Calculations with LDA in CP2K 2026.2 are used to find which of 14 films with (010) faces that contain arsenic has an electron affinity of 4.64 eV to within 0.03 eV, treating one candidate at a time. The underlying structures are those obtained from an earlier relaxation with PBE.

Earlier calculations provide the band gap for every candidate. These values are given in the following table.

```
candidate            crystal structure                    film  band gap (eV)
AlGa2Sb2As(010)                      –  9 Å, As at the surface           0.72
GaInAs2(010)                        Cm                   6.3 Å           0.41
K2NaAlAs2(010)                    Ibam                  15.1 Å           0.74
Al2Ga4Sb4AsP(010)                    –   9 Å, P at the surface           0.60
CuAsS(010)                        Pnma                   5.7 Å           0.87
Ga3As2P(010)                      Imm2                   6.0 Å           0.40
AlGaIn3As3N2(010)                   Cm                   7.8 Å           0.66
AlGa5As6(010)                       Cm                   6.1 Å           0.34
Al4As3P(010)                        Cm                  10.0 Å           0.85
Al4GaAsP4(010)                      Cm                   7.9 Å           1.27
Al3Ga3Bi2SbAs3(010)                 Cm                   6.4 Å           0.19
Bi4AsTe4I(010)                    C2/m                   8.7 Å           0.30
AlTlAsP(010)                        Pm                   6.2 Å           0.60
Ga6As5P(010)                        Cm                  18.2 Å           0.66
```

Among films with (010) faces that contain arsenic, earlier results indicate that a larger band gap mostly goes with a smaller electron affinity. The search uses this as a guide.

The first candidate is Bi4AsTe4I(010), with a calculated electron affinity of 4.83 eV.

The result lies above the target. Moving to a larger band gap, the next candidate is AlGa5As6(010) (0.34 eV), which gives 4.88 eV.

The result for AlGa5As6(010) moved away from the target, contrary to the rule of thumb, which shows that the band gap is not the only factor. The search continues. Since the value exceeds the target, the next candidate should have a larger band gap. The calculation for GaInAs2(010), whose band gap is 0.41 eV, gives 4.65 eV.

This crystal is therefore the one sought, and the search ends here.